Among 11 crystals of space group I4/mmm, we search for one with a maximum zone-centre phonon frequency without LO shift of 391 cm⁻¹, within 20 cm⁻¹, calculating each candidate in turn with PET-MAD-S 1.6 in UPET.

Earlier work has calculated the volume per atom for all candidates. The table lists them.

\begin{tabular}{lr}
\hline
candidate & volume per atom (Å³) \\
\hline
W2Mo & 15.9 \\
AgBi2 & 27.1 \\
HfTi2C3 & 11.0 \\
Ta2W3CN4 & 10.7 \\
V4Au5 & 15.8 \\
ThPt2Si2 & 17.6 \\
NiCu2 & 11.0 \\
Sn4PbS5 & 25.2 \\
Sr2CaCl6 & 29.1 \\
TiTa2N3 & 10.4 \\
Bi2TeO2 & 20.3 \\
\hline
\end{tabular}

Earlier data on crystals of space group I4/mmm suggest that the volume per atom and the maximum zone-centre phonon frequency without LO shift move apart: a larger volume per atom mostly comes with a lower maximum zone-centre phonon frequency without LO shift. The choice of candidates follows this.

First up is ThPt2Si2, yielding 428 cm⁻¹. Since the value lies above the target, we choose Bi2TeO2 for its larger volume per atom, 20.3 Å³. Its result is 393 cm⁻¹. This crystal fits the target, and the search finishes after two runs.